### Search over the share of S replaced by Se for a specified volume per atom in Zn7HgS8 (Pm)

Target: a volume per atom of 23.3 Å³ for Zn7HgS8 (Pm), within 0.1 Å³. The setting varied is share of S replaced by Se, and each run is carried out with Stillinger-Weber in LAMMPS 22 Jul 2025. Calculations can be carried out only at 0, 12.5, 50, 87.5 and 100 %, so any answer is restricted to these settings.

A first calculation at 87.5 % returns 23.0 Å³. This is too low, and one run does not show which way to go, so a second run is made at 12.5 %. It gives 20.9 Å³. A straight line through the last two runs reaches the target at about 98 %. The nearest available setting is 100 %, which gives 23.4 Å³. This meets the target of 23.3 Å³ within the tolerance, which concludes the search.

A complete list of the runs, in chronological order, is given below.

```
share replaced (%)  volume per atom (Å³)
87.5                                23.0
12.5                                20.9
100                                 23.4
```